The goal is the strain along [100] under uniaxial stress at which Nb2AsP (Imm2) has a transverse strain of -0.22 %, to within 0.03 %. Runs use PBE in the unnamed code. Only the settings -1, -0.5, +0.5 and +1 % are available for runs.

We start at -0.5 % and obtain 0.16 %. So far the result is too high. It is known that a crystal that is stretched in one direction usually shrinks across it, so +1 % is the next setting to try. It gives -0.31 %. The last two runs, joined by a straight line, point to about +0.71 %. The closest setting we can use is +0.5 %, giving -0.16 %. The closest result is -0.16 % for +0.5 %, which is still outside the tolerance. Its neighbour setting gives a result on the other side of -0.22 %, so the target lies between +0.5 % and +1 %. A straight line through both results crosses the target at about +0.70 %.

The following table gives every run from this page in the order it was made.

```
strain (%)	transverse strain (%)
-0.5	0.16
1	-0.31
0.5	-0.16
```